Choice of biaxial strain in the (010) plane for a set strain normal to the plane of Al3GaInP5 (Imm2)

The question is at which biaxial strain in the (010) plane the strain normal to the plane of Al3GaInP5 (Imm2) reaches −1.5 %, within 0.2 %. Calculations with PBEsol in VASP answer it. Each run must use one of the settings -2.4, -1.2, +1.2 and +2.4 %.

At −2.4 % the result is 1.7 %. It is known that a crystal that is stretched in a plane usually gets thinner across it. The value reached so far is too high. The next run therefore uses −1.2 %. Its result is 0.8 %. A straight line through the last two runs reaches the target at about +1.9 %. The nearest available setting is +2.4 %. It gives −1.4 %. The result matches the target of −1.5 % within the tolerance. The search stops after three runs.